Searching crystals of space group Cmmm for a chosen formation energy

Which of 11 crystals of space group Cmmm has a formation energy of -0.2873 eV/atom, within 0.0400 eV/atom? We calculate the formation energy with PBE in VASP, one candidate at a time.

The mean nearest-neighbour distance of each candidate is known from earlier calculations and is listed below.

```
candidate  mean nearest-neighbour distance (Å)
Mg2InSn                                 3.1950
HfTiO4                                  2.0024
Rb4InAgH8                               2.1487
CaZn4Pd                                 2.7126
CsKFe4As4                               2.5840
BaLaAl8                                 2.8046
TiTa                                    2.8412
Ir3RuO8                                 1.9750
TaNb2VS8                                2.3955
Al6CoIr5                                2.5629
CoNi3Si8                                2.3231
```

Earlier results for crystals of space group Cmmm show that those with a larger mean nearest-neighbour distance mostly have a higher formation energy. We use this to guide the choice of the next candidate. We begin with Al6CoIr5. Its formation energy comes out as -0.8915 eV/atom. Since the result is below the target, we look for a larger mean nearest-neighbour distance. BaLaAl8, at 2.8046 Å, gives -0.2912 eV/atom. Since this is close enough to -0.2873 eV/atom, we have found the crystal and stop here after two runs.